## On the share of N replaced by C required for a given mean nearest-neighbour distance of HfN (rock salt)

The question is at which share of N replaced by C the mean nearest-neighbour distance of HfN (rock salt) reaches 2.249 Å, within 0.003 Å. I approached it with PET-OMAD-S calculations in UPET 0.3.1. Calculations can only be run at the following settings: 0, 25, 50, 75 and 100 %.

At 50 %, the calculation gives 2.275 Å. The value is above the target. Since one point does not indicate the direction, I tried 75 % next, which gave 2.290 Å. A straight line through the last two runs reaches the target at about 7 %. The nearest available setting is 0 %, which gave 2.249 Å. The result is within the tolerance, which ends the search after three runs.